# Tuning the reflectance at 589 nm of SnO2 (rutile) by share of O replaced by Ge

Calculations with r2SCAN in VASP were used to locate the share of O replaced by Ge at which the reflectance at 589 nm of SnO2 (rutile) came to 16.69 %, within 1.00 %. Only the settings 0, 6.25, 12.5 and 25 % were available for the calculations.

At 0 %, the initial run resulted in 11.96 %.

An extreme setting was used first, and its result was too low. This left settings on one side only. Of these, 6.25 % was calculated next, with a result of 16.29 %. This met the target of 16.69 % within the tolerance, completing the search after two runs.